# In2AsP (P3m1): finding the biaxial strain in the (0001) plane that gives a chosen band gap

For In2AsP (P3m1), the band gap depends on the biaxial strain in the (0001) plane. Runs with B3PW91 in PySCF 2.15.1 are used to find where it equals 0.96 eV, within 0.01 eV. The crystal structures had been relaxed beforehand with a different method, r2SCAN. Runs are possible at -1, 0, +1 and +2 % and at no other setting.

The search starts at +2 %, where the value is 0.89 eV. The opening run sat at one end of the range of settings. Its value is too low. This leaves only the settings on one side. The search continues with +1 %, which yields 0.95 eV. This meets the target of 0.96 eV within the tolerance. The search stops after two runs.